Finding the biaxial strain in the (001) plane at which SiSn (Cm) reaches a given volume per atom

We searched for the biaxial strain in the (001) plane that brings the volume per atom of SiSn (Cm) to 26.326 Å³ within 0.050 Å³, using PBEsol in the unnamed plane-wave code. The calculations are limited to -1.5, -0.75, 0, +0.75 and +1.5 %.

The run at +0.75 % comes first and gives 26.840 Å³.

With the value too high and given that stretching a crystal usually gives it more volume, the search continues at -0.75 %: 26.339 Å³.

That matches 26.326 Å³ within tolerance, so the search stops here, after two runs.